Screening films that contain aluminium for a target electron affinity

Aim: among 9 films that contain aluminium, find one with an electron affinity of 4.03 eV, within 0.04 eV. Candidates are calculated one by one with PBE in GPAW 26.7.0.

Candidates and their band gap from prior calculations:

```
candidate         crystal structure                    film  band gap (eV)
Al2Ga2InSb5(100)               Imm2                   8.9 Å            0.8
Al5As3P2(110)                     –  10 Å, P at the surface            0.8
GaAlSb2(010)                 Pmc2_1                  15.2 Å            0.6
GaAlAs2(100)                  P-4m2                  18.3 Å            0.9
AlGa2SbAs2(100)                Imm2                   8.4 Å            0.7
AlGaSbAs(11-20)                 R3m                   6.4 Å            0.2
AlGa2As2P(100)                 Imm2                   4.0 Å            1.9
GaAlN2(11-20)                  P3m1                   4.8 Å            1.5
ScAlN2(110)                  P4/mmm                   4.3 Å            1.0
```

Earlier results for films that contain aluminium show that a larger band gap mostly goes with a smaller electron affinity. This guides the choice of the next candidate.

First run on GaAlN2(11-20): 3.92 eV. A smaller band gap should raise the result. Candidate ScAlN2(110) (1.0 eV) gives 2.51 eV. Contrary to the expected trend, ScAlN2(110) ends up further from the target. The band gap does not account for everything. Since the value is below the target, AlGaSbAs(11-20) follows, with its smaller band gap of 0.2 eV. It gives 4.75 eV. Linear estimate from the last two results: band gap about 0.5 eV. Closest remaining candidate GaAlSb2(010) (0.6 eV) gives 4.00 eV. The target was 4.03 eV, and this crystal meets it. Search stopped after four runs.